### Finding the biaxial strain in the (001) plane at which YSc2In2N5 (Imm2) attains a chosen minimum direct gap

This section concerns the biaxial strain in the (001) plane needed for the minimum direct gap of YSc2In2N5 (Imm2) to reach 0.972 eV, within a tolerance of 0.010 eV. I ran LDA calculations in the unnamed plane-wave code at successive settings. Calculations can be carried out only at the following settings: -2, -1, 0, +1 and +2 %.

The initial calculation at 0 % resulted in 0.908 eV.

With the result below the target and no direction yet known, I tried +2 % next, which gave 1.038 eV.

From a linear estimate through the last two points, the target should lie at roughly +1.0 %. I chose +1 % as the nearest available setting, which gave 0.978 eV.

This lies within the tolerance around the target of 0.972 eV, so I ended the search after three runs.